Here's the question: at which biaxial strain in the (10-10) plane does the minimum direct gap of CdPbSeS (R3m) reach 0.770 eV, to within 0.005 eV? We answer it with PBEsol calculations in GPAW. Here the choice is fixed in advance: a run is possible at -2, -1, 0, +1 and +2 % and at no other setting.

Starting with 0 %, the result is 0.817 eV. That's too high, and from one run we can't tell which way to move, so the next run is at +1 %. It gives 0.840 eV. A straight line through the last two runs hits the target at about -2.0 %. The nearest available setting is -2 %, and there we get 0.772 eV. Close enough to 0.770 eV, and the search ends after three runs.

To keep track, the table below lists every run in the order we made them.

| strain (%) | minimum direct gap (eV) |
|---|---|
| 0 | 0.817 |
| 1 | 0.840 |
| -2 | 0.772 |